We have 12 lead-doped crystals that contain tin and want the one whose substitution energy is 0.38 eV, give or take 0.09 eV. Using PBEsol in the unnamed code, we compute the substitution energy candidate by candidate. Here is the change in volume per atom for each candidate, taken from earlier calculations.

\begin{tabular}{lrrr}
\hline
candidate & crystal structure & defect & change in volume (\%) \\
\hline
Ca2SnO4 & Pbam & Pb-doped, cell of 28 atoms & 1.43 \\
Si2GeSn & P-6m2 & Pb-doped, cell of 32 atoms & 0.55 \\
NaSn2 & C2/m & Pb-doped, cell of 24 atoms & 0.77 \\
Ba2SnO4 & I4/mmm & Pb-doped, cell of 35 atoms & 1.55 \\
SnSe & rock salt & Pb-doped, cell of 32 atoms & 0.50 \\
ZnSnAs2 & I-42d & Pb-doped, cell of 32 atoms & 0.65 \\
InNi3Sn2 & P6/mmm & Pb-doped, cell of 36 atoms & 0.49 \\
Zn2GeSnAs4 & I-4 & Pb-doped, cell of 40 atoms & 0.77 \\
Pd9Sn2Bi & P4/mmm & Pb-doped, cell of 24 atoms & 0.81 \\
Nb3Sn & Pm-3n & Pb-doped, cell of 32 atoms & 0.36 \\
CuAu2Sn3 & P-3m1 & Pb-doped, cell of 36 atoms & 0.55 \\
Ba5Ga5Sn & P-6m2 & Pb-doped, cell of 44 atoms & 0.25 \\
\hline
\end{tabular}

The choice is guided by earlier results for lead-doped crystals that contain tin, in which those with a larger change in volume per atom mostly have a higher substitution energy.

Our first calculation, for Pb-doped SnSe, gives −0.12 eV.

Since the result is below the target, we pick Pb-doped NaSn2, with a larger change in volume per atom of 0.77 %. Result: 0.29 eV.

This is the crystal we were looking for, found after two runs.